## Finding the biaxial strain in the (001) plane that gives Si3SnO8 (C2) a chosen density

Here we search for one setting. What biaxial strain in the (001) plane brings the density of Si3SnO8 (C2) to 3.18 g/cm³? We accept any result within 0.01 g/cm³. The runs use LAMMPS with rigid-ion Morse. The available settings are -3.6, -2.4, -1.2 and 0 %. No values in between can be computed here.

First try: 0 %. This gives 3.10 g/cm³. We are too low at the moment. Recall that stretching a crystal usually lowers its density. This points us to −1.2 %, which gives 3.18 g/cm³. This is within the tolerance, and the search ends. In total we made two runs.